Which of the crystals of space group Immm that contain silicon reaches a given density

Among 12 crystals of space group Immm that contain silicon, the search looks for one with a density of 7.8 g/cm³ (within 0.1 g/cm³). Each candidate is calculated separately with LDA in VASP. The following table shows the mean atomic mass of all candidates, known in advance.

| candidate | mean atomic mass (u) |
|---|---|
| HfSi2 | 78.22 |
| SiSn3O8 | 42.68 |
| Si3GeO8 | 23.74 |
| Hf2SiSnO8 | 52.65 |
| CoPd2Si6 | 48.92 |
| CoNi2Si6 | 38.31 |
| SiGe3O8 | 31.16 |
| HfSi3O8 | 32.56 |
| SiSnPb2O8 | 57.43 |
| Nb2NiSi2 | 60.14 |
| SiGeSn2O8 | 38.84 |
| Co2NiSi6 | 38.34 |

The choice of candidates is guided by earlier results for crystals of space group Immm that contain silicon. In these, a higher mean atomic mass has mostly come with a higher density. For the first candidate, Si3GeO8, the calculation gives 4.9 g/cm³. That is below the target. The next candidate therefore has a higher mean atomic mass: Nb2NiSi2, at 60.14 u, which gives 7.2 g/cm³. The last result is too low, so a crystal with a higher mean atomic mass is next: HfSi2, whose mean atomic mass is 78.22 u. It gives 8.4 g/cm³. The closest result in this search was 7.2 g/cm³, for Nb2NiSi2. According to the results and the rule used to choose candidates, the wanted crystal would need a mean atomic mass between 60.14 u and 78.22 u. Among the candidates not yet tried, none lies in that range, so the search closes without a match.